## Finding a target minimum direct gap among crystals that contain hydrogen

The aim was to find, among 10 crystals that contain hydrogen, one whose minimum direct gap is 3.709 eV to within 0.100 eV. I used r2SCAN+D3(BJ) in GPAW 26.7.0 and calculated one candidate at a time. The crystal structures come from an earlier relaxation with PBE+D3(BJ).

Below, each candidate is listed with its known mean atomic mass.

\begin{tabular}{lrr}
\hline
candidate & structure & mean atomic mass (u) \\
\hline
K3HI2 & P4/mmm & 62.02 \\
H6CNF & R3m & 5.67 \\
AlHO2 & Pmn2\_1 & 15.00 \\
Na3HI2 & P4/mmm & 53.96 \\
Mg3H4O5 & P-3m1 & 13.08 \\
LiH2N & P4\_2/ncm & 5.74 \\
Cs3HI2 & P4/mmm & 108.92 \\
LiH2N & Pccn & 5.74 \\
Rb3HI2 & P4/mmm & 85.20 \\
Rb2CaH2Cl2 & P4/mmm & 40.56 \\
\hline
\end{tabular}

For crystals that contain hydrogen, earlier results indicate that a higher mean atomic mass mostly goes with a smaller value of minimum direct gap, and I chose the candidates with this in mind. My first calculation was for Rb2CaH2Cl2. The result is 4.216 eV. That is too high, so I turned next to a crystal with a higher mean atomic mass: Na3HI2, whose mean atomic mass is 53.96 u. It gives 4.478 eV. The rule of thumb failed for Na3HI2, whose result moved away from the target. The mean atomic mass is not the only factor, so I went on with the search. Since the result is too high, the next candidate has a higher mean atomic mass. I chose Rb3HI2 (85.20 u), which gives 3.730 eV. This crystal meets the target of 3.709 eV, and I ended the search here.